We seek the strain along [001] under uniaxial stress at which Si2GeSn (P-4m2) has a minimum direct gap of 0.472 eV, to within 0.005 eV, and we use r2SCAN in GPAW to find it. The setting must come from the list -3, -2, -1 and 0 %, as these are the only values at which a run is possible.

We start the search at 0 %, which gives 0.483 eV. With the first run at the outermost setting and its value too high, all remaining settings lie on a single side. The calculation therefore continues with -2 %, which yields 0.393 eV.

The runs at -2 % and 0 % lie on either side of the target, so -1 %, between them, comes next. It returns 0.471 eV. This meets the target 0.472 eV within the tolerance and ends the search after three runs.